Our aim is an electron affinity of 3.64 eV for WMoS4 (single layer), within 0.01 eV, by choosing the strain along a shortest lattice vector under uniaxial stress. We find the right setting through HSE06@PBE calculations done with GPAW 26.7.0. We take the crystal structures as relaxed earlier with PBEsol. For this question, results are available only for 0, +0.8, +1.6 and +3.2 %.

At 0 %, the first calculation yields 3.60 eV. Since the first run sat at an extreme setting and gave too low a value, only one direction is left to search. The next run used +0.8 %. It gave 3.65 eV. That lies close enough to the target of 3.64 eV, and the search is complete after two runs.